Our task is to find a crystal. It should have an interlayer binding energy of 0.2142 J/m², within 0.0060 J/m². The candidates are 10 sheets that contain selenium, and we calculate them one by one with rev-vdW-DF2 in Quantum ESPRESSO.

Here is a table of the layer spacing for all candidates. The values come from earlier calculations.

```
candidate                           form  layer spacing (Å)
MoTeSe     turned 180°, Te over a hollow               6.92
MoSe2            turned 180°, Se over Mo               6.57
WSe2             turned 180°, Se over Se               7.17
PbSe          parallel, Pb over a hollow               4.24
GeSe             turned 180°, Ge over Ge               4.47
MoSeS             turned 180°, S over Se               6.92
SnSeS                parallel, Se over S               6.82
GaInSe2          turned 180°, Se over Se               8.95
In2SeS            turned 180°, S over Se               9.05
HfSeS               parallel, Se over Hf               6.19
```

Earlier work on sheets that contain selenium gives us a hint. If the layer spacing is larger, the interlayer binding energy is mostly lower. We follow this hint when choosing.

The search starts at GeSe. There the interlayer binding energy is 0.2513 J/m². The target is lower than this. We move to a crystal with a larger layer spacing. That is HfSeS, at 6.19 Å. The result is 0.2600 J/m². The result for HfSeS moved away from the target. This goes against the rule of thumb. So the layer spacing is not all that counts. We continue the search. Since the value was too high, WSe2 was calculated next, as its layer spacing of 7.17 Å was larger. The result was 0.2177 J/m². This crystal fits. The search is over.